I used r2SCAN+rVV10 in the unnamed plane-wave code to find which of 10 sheets that contain bromine reaches an ionisation energy of 7.05 eV. The tolerance was 0.08 eV, and each run covered one candidate.

Earlier calculations give the band gap of each candidate. Here they are:

| candidate | form | band gap (eV) |
|---|---|---|
| HfBrN | 2 layers | 2.52 |
| CrBr2 | 4 layers | 0.81 |
| CrSBr | single layer | 1.12 |
| PbIBr | single layer | 2.82 |
| GeSnI2Br2 | single layer | 1.88 |
| AlBr3 | 3 layers | 4.31 |
| PbBr2 | single layer | 3.21 |
| MoTe4Br | single layer | 1.25 |
| LiBiBr2Cl2 | 5 layers | 3.00 |
| NiBr2 | single layer | 1.82 |

Earlier results for sheets that contain bromine show that those with a larger band gap mostly have a higher ionisation energy. I used that to choose among the candidates. The search began with MoTe4Br. That gives 5.31 eV. Too low, so I picked AlBr3, whose band gap is larger at 4.31 eV. Its result is 7.26 eV. The result is above the target. I moved to a crystal with a smaller band gap, PbBr2 with 3.21 eV. It comes out at 7.27 eV. With PbBr2, the rule of thumb failed. Other factors besides band gap matter here. As the value is too high, the search moved to a smaller band gap, taking PbIBr (2.82 eV). The outcome was 6.75 eV. Joining the last two results with a straight line, the target falls at a band gap of about 3.04 eV. Of the remaining crystals, LiBiBr2Cl2 is closest, at 3.00 eV. It gives 7.02 eV. So this is the crystal that meets 7.05 eV.